This section determines the biaxial strain in the (0001) plane required for SnSb2Te4 (R-3m) to reach an in-plane stress of -0.94 GPa within 0.20 GPa. All runs were performed in VASP 6.6.1 at the r2SCAN+rVV10 level. No settings other than -2.4, -1.2, +1.2 and +2.4 % are accessible in the calculations.

At -2.4 %, the first calculation yielded -1.93 GPa.

It is known that more stretching needs more tensile stress. Because the current value is too low, +1.2 % was chosen next, and it yielded 0.85 GPa.

A linear estimate from the last two results places the target near -1.1 %. The closest available setting is -1.2 %, which gave -0.92 GPa.

The target of -0.94 GPa is thereby met within the tolerance, and the search was stopped.